Adjusting strain along [0001] under uniaxial stress to reach a target birefringence in ZnCO3 (R-3c)

At which strain along [0001] under uniaxial stress does the birefringence of ZnCO3 (R-3c) reach -0.2687, within 0.0010? Calculations with PBEsol in VASP 6.6.1 answer the question. Calculations are available only at -3.6, -2.4, -1.2 and 0 %.

A first run at 0 % yields -0.2554. The search began at the end of the range of settings, where the result came out too high. This leaves settings on one side only. With -1.2 % the calculation gives -0.2607. The last step helped but fell short, so -2.4 %, further on, comes next. It yields -0.2662. The value came closer but not close enough, so the search continues further, at -3.6 %. It gives -0.2719. The search ends without a match. Between -3.6 % and -2.4 %, two adjacent settings, the result crosses the target of -0.2687, although neither comes within the tolerance. Of the two, -2.4 % comes closest with -0.2662. Interpolating linearly gives a setting of about -2.9 %.